At what thickness of a hydrogen-capped film with (110) faces does the ionisation energy of Si (diamond) come to 4.73 eV, within 0.03 eV? Calculations with PBEsol in VASP 6.6.1 answer this. Before these calculations, all structures were relaxed with PBE. The available settings are limited to 3.9, 7.7, 11.6 and 15.5 Å.

We start at 11.6 Å and get 4.66 eV. The result falls short of the target, but one point alone gives no direction. A second run at 7.7 Å yields 4.75 eV. The result falls within the tolerance, so the search is finished after two runs.